### Screening crystals of three elements for a given maximum zone-centre phonon frequency without LO shift

Among 11 crystals of three elements, which reaches a maximum zone-centre phonon frequency without LO shift of 363.99 cm⁻¹ to within 10.00 cm⁻¹? Calculations with the unnamed plane-wave code at the PBEsol level, one crystal at a time, decide it. The table lists the volume per atom of each candidate, taken from earlier calculations.

| candidate | volume per atom (Å³) |
|---|---|
| W3Si4Ge2 (C2/m) | 13.9 |
| TiNb2Si2 (P4/mbm) | 15.3 |
| TlCu7O4 (C2/m) | 14.1 |
| Ca2SnO4 (Pbam) | 12.9 |
| LiBiO3 (P2_1/c) | 13.6 |
| In2GeTe (I-42d) | 32.3 |
| Nb3AlCu2 (P4/mmm) | 15.1 |
| Al3Ga2P5 (C2) | 20.3 |
| WMo7N8 (P-6m2) | 9.8 |
| MgZnS2 (Pmc2_1) | 20.9 |
| Al2InAs3 (P3m1) | 24.5 |

Following earlier results for crystals of three elements, in which a larger volume per atom mostly came with a lower maximum zone-centre phonon frequency without LO shift, the choice is made accordingly. We start with LiBiO3, which gives 674.62 cm⁻¹. Since the value is too high, we pick In2GeTe with its larger volume per atom (32.3 Å³) and obtain 238.24 cm⁻¹. By a straight line through the last two results, the target lies at a volume per atom of about 26.9 Å³. The closest remaining crystal, Al2InAs3 (24.5 Å³), gives 363.21 cm⁻¹. The result is within tolerance, so this is the crystal sought, and the search ends after three runs.